We seek the biaxial strain in the (001) plane at which the minimum direct gap of PbTiO3 (P4mm) comes to 4.53 eV, within 0.01 eV. Each run is a calculation with PBE0 in VASP. The crystal structures had been relaxed beforehand with a different method, PBE. The available runs are limited to -1, -0.5, 0, +0.5 and +1 %.

A first calculation at +1 % gives 4.70 eV. The opening run sat at one end of the range of settings. Its value is too high. This leaves only the settings on one side. The search continues with +0.5 %, which yields 4.66 eV. By a linear estimate, the target lies at about −1.12 %. The closest setting we can use is −1 %, which gives 4.53 eV. This value is close enough to the target of 4.53 eV. No further run is needed.